# Finding the pressure that gives Zr2HfTiO8 (P-42m) a wanted density

At which pressure does the density of Zr2HfTiO8 (P-42m) reach 7.034 g/cm³, within 0.010 g/cm³? To answer this, calculations with PBEsol in VASP 6.6.1 are run at several settings. The calculations, however, can only be carried out at 0, 2.5, 5, 7.5 and 10 GPa, and at no other settings.

Starting at 0 GPa, we obtain 6.953 g/cm³. The result up to this point is too low. It is known that pressure raises the density, so the setting has to be shifted accordingly, and with 5 GPa the calculation gives 7.099 g/cm³.

Drawing a straight line through the two latest results, we expect the target near 2.8 GPa. We therefore run at 2.5 GPa, the closest setting available, and obtain 7.027 g/cm³. This meets the target: at 2.5 GPa the result is 7.027 g/cm³, reached after three runs in all.